The goal is a lattice parameter c of 17.083 Å for GaCuO2 (R-3m), with a tolerance of 0.006 Å. We vary the pressure and calculate each case with PBEsol in ABINIT. Only a fixed set of settings can be run: 0, 2.5, 5 and 10 GPa.

We start at 2.5 GPa. The result is 17.109 Å. Here the result is too high. Since pressure usually shortens the lattice parameters, we can tell where to look rather than guess. The next run uses 10 GPa, and it yields 17.023 Å. Drawing a straight line through the last two results, we expect the target near 4.8 GPa. We run at 5 GPa, the closest setting available, and obtain 17.080 Å. That value is near enough to the target, so we stop after three runs.